The aim was to find the pressure at which RuWO5 (I4mm) has a maximum atomic spin moment of 0.37 μB, to within 0.01 μB, using PBEsol calculations in VASP 6.6.1. The available runs are restricted to 0, 1.5, 3 and 6 GPa, and intermediate settings were not computed.

The first run, at 0 GPa, gives 0.42 μB.

With the first run at an extreme setting giving too high a value, there was only one way to go, and 1.5 GPa was run next, giving 0.37 μB. The result falls within the tolerance, so no further runs are needed. In total the search took two runs.